In this exercise, the strain along [0001] under uniaxial stress is varied until the uniaxial stress of MgZnO2 (R-3m) equals −2.92 GPa within 0.60 GPa. The values are calculated with rigid-ion Morse using LAMMPS. The search is restricted to the settings at which runs can be performed, namely -2, -1, +1 and +2 %.

At +1 %, the initial run gives 2.84 GPa. We know from physics that more stretching needs more tensile stress. With the present value too high, the appropriate next setting is −2 %, and the calculation there gives −5.56 GPa. A straight line through the last two runs reaches the target at about −1.1 %. The nearest available setting is −1 %, which gives −2.81 GPa. The result therefore meets the target within the tolerance. In total, three runs were needed.